Which of these 10 crystals of space group Fm-3m has an elastic constant C11 of 307.5 GPa, within 10.0 GPa? I answered this with PBEsol calculations in VASP 6.6.1, one candidate after another.

For reference, here is the mean nearest-neighbour distance of every candidate from earlier calculations.

```
candidate  mean nearest-neighbour distance (Å)
Cs2PbCl6                                2.7951
Cd6Mo                                   2.9587
Sr2HfFeO6                               2.0646
Cr3Si                                   2.4422
Ni7Cu                                   2.4562
Sr2RuH6                                 1.9258
Cs2CdPbI6                               3.2279
LuScAl2O6                               1.9628
Hg3Bi                                   3.1905
CaSiF6                                  1.7682
```

Among crystals of space group Fm-3m, a larger mean nearest-neighbour distance has mostly gone with a lower elastic constant C11 in earlier results, so I let that guide which candidate to try.

I start with Cs2CdPbI6, which gives 38.5 GPa. To bring the value up I go to a smaller mean nearest-neighbour distance: Sr2HfFeO6 at 2.0646 Å gives 369.9 GPa. The last two results define a straight line that reaches the target at a mean nearest-neighbour distance of about 2.2836 Å. Of the candidates not yet calculated, Cr3Si (2.4422 Å) is closest, and its result is 301.9 GPa. Cr3Si meets the target with 301.9 GPa, after three runs.